This search looked for a crystal among 15 crystals of space group I4/mmm whose maximum zone-centre phonon frequency without LO shift came to 198.16 cm⁻¹ within 20.00 cm⁻¹, calculating each candidate in turn with SevenNet-0 in SevenNet. Earlier calculations had already given the mean nearest-neighbour distance of every candidate. These values were as follows.

```
candidate	mean nearest-neighbour distance (Å)
Nd2ZnO4	2.13
Cd4Ag5	2.93
CoCu8	2.53
TaSi2	2.71
Sr2Ti2P2OF2	2.34
Fe4CoNi3	2.52
Hf2Nb2C3	2.24
NbAl3	2.72
Nb2Mo3	2.76
HfTi2N3	2.13
Zr2Pb3Se7	2.76
Ca2NbO4	2.08
NiAuSn	2.69
CsRb3Br2Cl2	3.42
TiAl2Ni	2.64
```

In earlier results for crystals of space group I4/mmm, those with a larger mean nearest-neighbour distance had mostly shown a lower maximum zone-centre phonon frequency without LO shift. The candidates were selected on this basis.

The first candidate was Cd4Ag5, with a maximum zone-centre phonon frequency without LO shift of 121.57 cm⁻¹. This was too low, so a crystal with a smaller mean nearest-neighbour distance came next: Nb2Mo3, with 2.76 Å. It gave 205.89 cm⁻¹. This was the crystal that had been looked for, and the search ended.